Target: a volume per atom of 25.965 Å³ for ThAl (Cmcm), within 0.020 Å³. The setting varied is strain along [100] under uniaxial stress, and each run uses AM05 in VASP. Runs can be performed only at 0, +1.2, +2.4 and +3.6 %.

Starting at 0 % gives 25.901 Å³.

Current value: too low. As stretching a crystal usually gives it more volume, the search turns to +1.2 %, which returns 26.007 Å³. No available setting gives 25.965 Å³ within the tolerance. The neighbouring settings 0 % and +1.2 % bracket it, and +1.2 % is the closer, with 26.007 Å³. On a straight line between them, the target is reached at about +0.7 %.